## Searching crystals of four elements for a target band gap

Search over 14 crystals of four elements for a band gap of 3.692 eV, within 0.200 eV. One PBEsol calculation per candidate, run in the unnamed plane-wave code.

Earlier calculations give the formation energy of each candidate:

| candidate | structure | formation energy (eV/atom) |
|---|---|---|
| LuYZr2O7 | Imma | -3.51 |
| Pb3BPO3 | P6_3/mmc | -1.12 |
| TaIrWMo | F-43m | -0.08 |
| Th4As3PTe4 | I-42m | -1.19 |
| YScTa2O8 | C2 | -3.27 |
| Mg2CuHg3O6 | C2/m | -1.16 |
| ZrSi2GeO8 | Pm | -2.57 |
| LiVI2F | P2/m | -1.30 |
| HfTa3Se3O5 | Pmm2 | -1.94 |
| KEuCu5Pd5 | Cmm2 | -0.16 |
| Ge2SnTe2Se | P1 | -0.19 |
| LuScAl2O6 | P-3m1 | -3.31 |
| Mg2ZnCdO4 | Pm | -1.93 |
| Ge2BiSbSe5 | Cm | -0.24 |

The choice of candidates follows a trend seen earlier for crystals of four elements. Those with a higher formation energy mostly have a smaller band gap. The first candidate is Ge2BiSbSe5. Its band gap comes out as 0.179 eV. Too low, so a crystal with a lower formation energy is next: YScTa2O8 (formation energy -3.27 eV/atom). It gives 3.814 eV. That is within the tolerance around the target of 3.692 eV, so this crystal is the answer. The search took two runs.